Target formation energy of Ta5NbN3 (Cm): scan over share of N replaced by C

We searched for the share of N replaced by C that brought the formation energy of Ta5NbN3 (Cm) to -0.6655 eV/atom, within 0.0200 eV/atom, using r2SCAN calculations in the unnamed plane-wave code. Calculations were possible only at 0, 33.3, 66.7 and 100 %, so the search was restricted to these settings.

The search began with a run at 0 % and a result of -1.0368 eV/atom. The opening run sat at one end of the range of settings, and its result was too low. That left settings on one side only, and the run at 33.3 % that followed gave -0.9384 eV/atom.

The last step went the right way but not far enough, so the next run was made further on, at 66.7 %. It gave -0.8004 eV/atom. Drawing a straight line through the last two results gave about 99 % for the target. The run at 100 %, the nearest possible setting, gave -0.6610 eV/atom. The value fell within the tolerance around the target of -0.6655 eV/atom, which ended the search.